## Picking one of the crystals of space group C2/m by its density

Here is our question. Which of 12 crystals of space group C2/m has a density of 5.65 g/cm³, within 0.40 g/cm³? We calculate the density for one candidate at a time, using PET-OMAD-S in UPET 0.3.1. Before starting, look at the mean atomic mass. The table gives it for all candidates.

| candidate | mean atomic mass (u) |
|---|---|
| Y2Sc2InN5 | 45.26 |
| Zr5CN4 | 52.42 |
| WMo | 139.90 |
| GaInAs2 | 83.60 |
| Hf3SiO8 | 57.63 |
| Pt4SiGe | 146.84 |
| Cd5Te4Se | 115.14 |
| Lu2Si2O7 | 47.10 |
| TaSb2 | 141.49 |
| Ge3SnTe4 | 105.88 |
| Ge3SnSe4 | 81.56 |
| InCu3Rh2O6 | 50.61 |

Earlier work on crystals of space group C2/m gives us a hint. If the mean atomic mass is higher, the density is mostly higher as well. We follow this hint when choosing.

The first candidate is InCu3Rh2O6. Its density comes out as 6.89 g/cm³.

The result is above what we want. We turn to Y2Sc2InN5, which has a lower mean atomic mass of 45.26 u. Its calculation gives 5.92 g/cm³.

So this crystal matches the target of 5.65 g/cm³. We can stop the search now.